## Setting the lattice parameter c of SiO2 (P6_3/mmc) by varying the share of Si replaced by Ge

We ask at which share of Si replaced by Ge the lattice parameter c of SiO2 (P6_3/mmc) reaches 8.623 Å, within 0.030 Å. We answer this with PBE calculations in Quantum ESPRESSO 7.5. Calculations are available only at 0, 25, 50, 75 and 100 %.

The initial setting is 100 %. It yields 9.244 Å. Starting from the end of the range gives a value that exceeds the target. All remaining settings lie on one side. The next choice is 50 %, giving 8.924 Å. A linear estimate places the target near 3 %. The closest available setting is 0 %. The run gives 8.616 Å. This is within the tolerance, so no further run is needed.